# Dependence of the lattice parameter a of NaCu4S4 (P-3m1) on share of S replaced by Se

The share of S replaced by Se at which NaCu4S4 (P-3m1) has a lattice parameter a of 3.8308 Å (tolerance 0.0100 Å) is determined from a series of r2SCAN calculations with VASP 6.6.1. Calculations are available only at 0, 25, 50, 75 and 100 %.

Run 1: 100 %, result 3.9930 Å. Run 1 was placed at a boundary setting and returned a value above the target. All remaining candidates lie on one side of it. The next run, at 50 %, returned 3.8890 Å.

A straight line through the last two results puts the target near 22 %. At 25 %, the nearest setting available, the value is 3.8368 Å. This satisfies the tolerance for the target value 3.8308 Å, and the search ends after three runs.